We search 9 crystals of space group Im-3 for a lattice parameter a of 8.488 Å, within 0.050 Å. The calculations use r2SCAN in the unnamed plane-wave code. One candidate is done at a time. The mean atomic mass is known for all of them. It is listed below.

| candidate | mean atomic mass (u) |
|---|---|
| RhSb3 | 117 |
| LaOs4Sb12 | 139 |
| LaRu4P12 | 54 |
| EuOs4Sb12 | 140 |
| CaOs4Sb12 | 133 |
| CoSb3 | 106 |
| EuRu4P12 | 55 |
| IrSb3 | 139 |
| CeRu4P12 | 54 |

Among crystals of space group Im-3, earlier results link the two properties. When the mean atomic mass is higher, the lattice parameter a is mostly larger. The choice follows this.

First candidate: CeRu4P12, giving 8.061 Å.

The value falls short. The choice moves to a higher mean atomic mass: EuRu4P12, at 55 u. It gives 8.068 Å.

Since the result is too low, the next candidate has a higher mean atomic mass. This is CoSb3, with 106 u. Its result: 9.056 Å.

Summary of the search. Expected range of the mean atomic mass: 55 u to 106 u. Untried candidates in that range: none. Closest result: EuRu4P12, with 8.068 Å. The search ends without finding the wanted crystal.